# Finding the pressure that gives LaRu3Si2 (P6/mmm) a target volume per atom

At which pressure does the volume per atom of LaRu3Si2 (P6/mmm) reach 15.975 Å³, within 0.060 Å³? Calculations with PBE in VASP answer this. Calculations are available only at the following settings: 0, 4, 8 and 12 GPa.

Starting at 0 GPa, the run gives 16.853 Å³. So far the result is too high. It is known that pressure lowers the volume per atom. The search therefore continues with 8 GPa and obtains 16.151 Å³. The direction was right, the step too small. A run at 12 GPa, further on, gives 15.852 Å³. No setting meets the tolerance. The target of 15.975 Å³ lies between the results for the neighbouring settings 8 GPa and 12 GPa, but neither is close enough. The nearer one is 12 GPa, with 15.852 Å³. A straight line between the two results reaches the target at about 10.4 GPa.